I want to know at which share of In replaced by Sb the bulk modulus of In (I4/mmm) reaches 55.91 GPa, within 1.00 GPa. I answer this with PBE calculations in VASP. The available runs cover 37.5, 50, 87.5 and 100 % and nothing in between.

My first calculation is at 100 %. It gives 62.23 GPa.

My first run used a setting at one end of the available range, and the value came out too high. That left only the settings on one side. I ran 87.5 % next, and it gave 55.67 GPa. This result meets the target within the tolerance, and two runs were enough.